At which biaxial strain in the (0001) plane does the density of WMoO4 (P-6m2) reach 9.06 g/cm³, within 0.02 g/cm³? Calculations with LDA in GPAW answer this. The possible settings are -3, -2, -1 and 0 %. Values between them were not calculated.

The first run is made at 0 %. The result is 8.65 g/cm³.

The last result was too low. In general, stretching a crystal usually lowers its density. This led to −1 % as the next setting, with a result of 8.79 g/cm³.

The last two runs define a straight line. It meets the target at about −2.9 %. The next run is at −3 %, the nearest setting. The result is 9.07 g/cm³.

This is close enough to the target. The search took three runs in all.